### Adjusting biaxial strain in the (001) plane to reach a set mean nearest-neighbour distance for Cd3Ni3Au2 (Pmmm)

At which biaxial strain in the (001) plane does the mean nearest-neighbour distance of Cd3Ni3Au2 (Pmmm) come to 2.7253 Å, within 0.0005 Å? This is determined by calculations with r2SCAN in the unnamed plane-wave code. The available settings are limited to -0.8, 0, +0.8 and +1.6 %, and no runs are possible in between.

The initial calculation is made at 0 % and returns 2.7193 Å. Status: the value is too low. It is known that stretching a crystal usually moves its atoms apart. Setting +1.6 % lies on the side this indicates, and its result is 2.7255 Å. The search ends here, since the result is close enough to the target. Total: two runs. Interpolation gives approximately +1.548 % for an exact value of 2.7253 Å.